I ask at which biaxial strain in the (001) plane the strain normal to the plane of MgCl2 (rutile) reaches 0.857 %, within 0.200 %, and answer this with MACE-MPA-0 calculations in MACE. I could only run calculations at -2, -1, +1 and +2 %, so the answer is restricted to these settings.

At -2 %, the first calculation yields 1.763 %.
At this point my result was too high. It is known that a crystal that is stretched in a plane usually gets thinner across it, so the next setting I chose was -1 %, and it yielded 0.841 %.
This matches the target of 0.857 % within the tolerance, so I stopped the search after two runs.